Calculations with PBEsol in Quantum ESPRESSO 7.5, done one candidate at a time, are used to find which of 12 crystals of two elements has a transverse speed of sound of 1.984 km/s within 0.200 km/s. The table lists the candidates with their known mean atomic masses.

```
candidate             mean atomic mass (u)
Be5Pd (F-43m)                           25
Si7C (P-43m)                            26
GaP (zinc blende)                       50
AlB2 (P6/mmm)                           16
FeF2 (rutile)                           31
Al2O3 (R-3c)                            20
MoP2 (C2/m)                             53
Ca2Sn (antifluorite)                    66
ZrW2 (cubic Laves)                     153
PdP2 (C2/c)                             56
NaZn2 (P6/mmm)                          51
BaPd2 (cubic Laves)                    117
```

For crystals of two elements, earlier results show that the transverse speed of sound is mostly lower where the mean atomic mass is higher. This rule guides which candidate comes next.

The search opens with MoP2, whose transverse speed of sound comes out as 4.552 km/s.

Too high a value calls for a higher mean atomic mass. The candidate BaPd2, with 117 u, is calculated next and gives 1.854 km/s.

This crystal matches the target of 1.984 km/s and is the one that was looked for. The search ends after two runs.